We search 14 films that contain gallium for one whose surface energy equals 0.34 J/m² within 0.05 J/m². Each candidate requires a calculation with PBEsol, carried out in VASP 6.6.1. For each candidate, the mean nearest-neighbour distance has already been calculated. These values are collected in the following table.

```
candidate            crystal structure    film  mean nearest-neighbour distance (Å)
GaBSbAs(11-20)                     R3m   3.8 Å                               2.1561
GaInBi2(001)                     P-4m2   4.8 Å                               2.9986
LaGa2(001)                        Imma   4.2 Å                               2.7495
Ga2PN(11-20)                       R3m   3.5 Å                               1.9589
Ga2In3Sb2As3(11-20)                R3m   8.6 Å                               2.5762
Al3GaS6(010)                        Cm   7.2 Å                               2.2329
Ga3AsP2(010)                      Imm2   5.8 Å                               2.3600
GaAlSb2(100)                     P-4m2   6.5 Å                               2.6580
AlGa5N6(10-10)                    P31m   4.8 Å                               1.8595
AlGaCu2O4(10-10)                 P-3m1  10.1 Å                               1.8619
Ga3SbAs2(100)                    I-4m2   6.2 Å                               2.4881
AlGaInN3(010)                       Cm  14.7 Å                               1.9221
GaIn2Sb2As(010)                   Imm2  11.4 Å                               2.7519
GaSbP6(11-20)                      R3m  10.9 Å                               2.2916
```

Among films that contain gallium, a larger mean nearest-neighbour distance has mostly been found together with a lower surface energy in earlier results. The search makes use of this. We begin with Ga3SbAs2(100), which gives 0.66 J/m². Since the value lies above the target, LaGa2(001) follows, with its larger mean nearest-neighbour distance of 2.7495 Å. It yields 1.24 J/m². This departs from the rule of thumb: LaGa2(001) lies further from the target. The mean nearest-neighbour distance is thus not the only factor, and the search proceeds. Since the value lies above the target, GaInBi2(001) follows, with its larger mean nearest-neighbour distance of 2.9986 Å. It yields 0.32 J/m². This agrees with the target of 0.34 J/m² within the tolerance, which identifies the crystal sought after three runs.